Finding the pressure that gives Lu2AlAuSe5 (P3m1) a chosen density

Let me now determine at which pressure the density of Lu2AlAuSe5 (P3m1) equals 7.62 g/cm³ to within 0.02 g/cm³. I calculate it with rev-vdW-DF2, running VASP. I can only run the calculation at 0, 0.5, 1 and 2 GPa, so I will restrict the search to these settings.

I begin at 0 GPa, which gives 7.53 g/cm³. So far the result is too low, and I know that pressure raises the density. That points me to 0.5 GPa. It gives 7.61 g/cm³. The result lies within the tolerance of the target, so I am done after two runs.